The question is at which biaxial strain in the (001) plane the band gap of Na3ClO (Pm-3m) reaches 2.021 eV, within 0.004 eV. Calculations with PBEsol in GPAW answer it. The available runs are limited to 0, +0.5, +1 and +1.5 %.

The first setting is 0 %. It gives 2.082 eV. Too high a result at the end of the range leaves only one direction open. The first run gave such a result. The next run therefore uses +1 %. It yields 2.023 eV. This lies close enough to the target of 2.021 eV. The search stops after two runs.